The mean nearest-neighbour distance of ScGaIn2O6 (R3) was calculated with VASP at the PBE level for several values of the strain along [11-20] under uniaxial stress, until a value of 2.0399 Å was reached within 0.0006 Å. Only the settings -2.4, -1.6, -0.8 and 0 % could be sampled in the calculations.

The search was started at 0 %, where 2.0484 Å was found. The value obtained so far was too high. Since stretching a crystal usually moves its atoms apart, the search moved to −1.6 %, which gave 2.0397 Å. This result agrees with the target within the tolerance, so that no further runs were required. Exactly 2.0399 Å would be reached at approximately −1.563 %, as estimated by interpolation between the runs.